The aim is the biaxial strain in the (001) plane that brings the in-plane stress of HfTi3C2N2 (Pmmm) to 5.7 GPa, within 0.6 GPa. Calculations with PBEsol in VASP answer this. Runs exist for -1, -0.5, +0.5 and +1 % and for no other setting.

A first run at -1 % gives -6.3 GPa. As more stretching needs more tensile stress and the result so far is too low, the search moves to -0.5 %, giving -3.1 GPa.

A linear estimate from the last two runs puts the target at about +0.88 %. The nearest setting available is +1 %, which gives 5.8 GPa. This lies within tolerance, so the search stops after three runs.